This search examines 8 crystals of two elements for a maximum zone-centre phonon frequency without LO shift of 199 cm⁻¹, with a tolerance of 5 cm⁻¹. Each candidate is calculated individually with PBEsol, using the unnamed plane-wave code. Earlier calculations provide the mean nearest-neighbour distance for every candidate, as given in the following table.

| candidate | mean nearest-neighbour distance (Å) |
|---|---|
| In3Au (Pm-3n) | 2.926 |
| InPt7 (Fm-3m) | 2.796 |
| Ta3Ni (Cu3Au type) | 2.828 |
| LiAu8 (I4/mmm) | 2.816 |
| LaGe2 (I4_1/amd) | 2.759 |
| AgAu4 (R-3m) | 2.868 |
| TiSi2 (Fddd) | 2.523 |
| ZrS (rock salt) | 2.583 |

Earlier results for crystals of two elements show that those with a larger mean nearest-neighbour distance mostly have a lower maximum zone-centre phonon frequency without LO shift. This guides the choice of candidates.

The search begins with InPt7, which gives 205 cm⁻¹. This is too high, so a crystal with a larger mean nearest-neighbour distance is taken next. The choice is Ta3Ni, with a mean nearest-neighbour distance of 2.828 Å, and it gives 196 cm⁻¹. Accordingly, this is the crystal sought, and the search is concluded.